## Screening crystals of space group R3m for a target Young's modulus

We search 13 crystals of space group R3m for a Young's modulus of 256 GPa, within 9 GPa. One candidate is calculated at a time, with SevenNet-0 in SevenNet. Below is the volume per atom for each candidate. These values come from earlier calculations.

| candidate | volume per atom (Å³) |
|---|---|
| MgZnCd3Te5 | 34.58 |
| HfTa2Nb2C5 | 11.57 |
| Si3Sn | 23.45 |
| ScZnInO4 | 13.06 |
| Si2Sn2C | 20.84 |
| Hf2PC | 19.32 |
| Si3PbC4 | 12.24 |
| CaMnS2 | 26.56 |
| In2CS | 20.92 |
| Mg4TeSeS2 | 26.69 |
| ZrHfSn2O6 | 14.95 |
| ZrHfAl4C5 | 12.05 |
| ZrVCN | 10.76 |

In earlier results for crystals of space group R3m, the volume per atom and the Young's modulus mostly move in opposite directions. A larger volume per atom points to a lower Young's modulus. This guides the search. The first candidate is HfTa2Nb2C5. Its Young's modulus comes out as 350 GPa. The result is above the target. Next is Hf2PC, whose volume per atom is larger, at 19.32 Å³. It gives 65 GPa. Linear estimate: a volume per atom of about 14.13 Å³. Nearest remaining candidate: ZrHfSn2O6 (14.95 Å³). Result: 101 GPa. This is too low. So a crystal with a smaller volume per atom is next: ZrHfAl4C5, with 12.05 Å³. It gives 257 GPa. This crystal is the match. The search took four runs.